**Finding a crystal with a given mean nearest-neighbour distance among crystals of the NiAs type**

Which of 10 crystals of the NiAs type has a mean nearest-neighbour distance of 2.842 Å, within 0.030 Å? We answer this one candidate at a time. Each calculation uses LDA in GPAW 26.7.0.

We already know the mean atomic mass of every candidate. The table lists these values.

| candidate | mean atomic mass (u) |
|---|---|
| GaSb | 95.7 |
| ZnSe | 72.2 |
| GaS | 50.9 |
| VS | 41.5 |
| PdSb | 114.1 |
| NbS | 62.5 |
| TaS | 106.5 |
| GaTe | 98.7 |
| GaN | 41.9 |
| BP | 20.9 |

Among crystals of the NiAs type, a higher mean atomic mass mostly goes with a larger mean nearest-neighbour distance. Earlier results show this. We use it to pick the next candidate.

1. The first candidate is GaTe. Its mean nearest-neighbour distance comes out as 2.886 Å.
2. This is too high. So a crystal with a lower mean atomic mass comes next. That is GaSb, with a mean atomic mass of 95.7 u. It gives 2.835 Å.

This crystal is the one we were looking for. The search ends.